For GaInSe2 (Cm), we are looking for the number of layers that gives a band gap of 1.5 eV within 0.1 eV. Each run is an LDA calculation in the unnamed code. The crystal structures were relaxed beforehand with r2SCAN+D3(BJ). Runs are only possible at 1, 2, 3 and 4 layers.

At 2 layers, the starting point, the result is 1.2 eV. That is too low, and one run doesn't tell us which way to go, so we tried 4 layers next. It gives 0.9 eV.

Since the last step went the wrong way, the next run is at 1 layer, on the other side. It comes out at 1.5 eV. This meets the target of 1.5 eV within the tolerance, and the search is finished.